Find the biaxial strain in its plane for which the film height of Zr2TeSeS2 (single layer) equals 3.18 Å, within 0.01 Å. The calculations use PBE and run in VASP 6.6.1. Only the following settings can be computed: 0, +1.5, +3 and +6 %.

First, a run at 0 %. This gives 3.30 Å. The first run used a setting at one end of the range, and its value is too high. Only settings on one side remain. The next run uses +1.5 %. It gives 3.24 Å. Draw a straight line through the last two results. It meets the target near +3.0 %. We run at +3 %, the closest setting. The result is 3.19 Å. The run at +3 % gives 3.19 Å, within the tolerance. The answer is +3 %, found after three runs.